### Target volume per atom of Sr2TiRuO6 (I4/m) via control of strain along [001] under uniaxial stress

This search determines the strain along [001] under uniaxial stress that brings the volume per atom of Sr2TiRuO6 (I4/m) to 11.772 Å³, within 0.010 Å³. Calculations use PBEsol and are performed in VASP. Runs are available only at the following settings: -1.5, 0, +1.5 and +3 %.

Starting at 0 %, the result is 11.848 Å³. Because stretching a crystal usually gives it more volume, and the value obtained so far is too high, the search moves to −1.5 %. This run gives 11.773 Å³. This is within the tolerance, and the search ends.